The target is a minimum direct gap of 2.978 eV for KNbO3 (R3m), with a tolerance of 0.030 eV. The strain along [11-20] under uniaxial stress is varied between runs, each calculated with PBE in VASP 6.6.1. At settings other than -2.4, -1.6, -0.8 and 0 %, no runs could be done.

At 0 %, the first calculation yields 3.356 eV.

The first run was made at one end of the available range of settings, and its value was too high. Only settings on one side therefore remain, and the next run, at -1.6 %, gives 2.970 eV.

Since this value satisfies the tolerance, the search terminates after two runs.